There are 15 films that contain zinc to choose from, and the one wanted has an electron affinity of 4.10 eV, to within 0.08 eV. Its electron affinity is found by calculations with PBE in the unnamed plane-wave code, done for one candidate after another.

From previous calculations, the mean nearest-neighbour distance is known for all of the candidates. These values are collected in the table.

```
candidate,crystal structure,film,mean nearest-neighbour distance (Å)
MgZn3Se2S2(11-20),P3m1,10.0 Å,2.38
ZnCd4Te5(100),Imm2,6.9 Å,2.75
ZnBe3TeSe2S(010),Cm,7.6 Å,2.17
ZnCdSb4(110),F222,6.9 Å,2.75
ZnCdTeSe(11-20),R3m,19.7 Å,2.56
ZnSnO3(001),C2/m,22.9 Å,1.99
MgZn3Cd2O6(10-10),–,"10 Å, Cd at the surface",1.99
Zn2CdO3(100),Cmc2_1,10.2 Å,1.98
InGaZnO4(11-20),R3m,6.7 Å,1.96
Zn3GeO4(11-20),R3m,6.8 Å,1.91
MgZnCdO3(11-20),P3m1,9.4 Å,2.03
Zn2Cd2Te3Se(11-20),R3m,6.7 Å,2.64
Mg3ZnO4(11-20),R-3m,7.6 Å,2.05
Mg2ZnCdO4(010),Cm,8.4 Å,1.97
ZnTe(110),zinc blende,8.7 Å,2.62
```

Among films that contain zinc, the electron affinity has mostly been found to decrease as the mean nearest-neighbour distance becomes larger in earlier results, so this helped decide which candidate to try next. For the first candidate, MgZn3Se2S2(11-20), the calculated electron affinity is 3.69 eV. The result lies below the target, so ZnBe3TeSe2S(010) is tried next, as its mean nearest-neighbour distance is smaller (2.17 Å). It gives 4.08 eV. This result is close enough to the target of 4.10 eV, so the search ends with this crystal after two runs.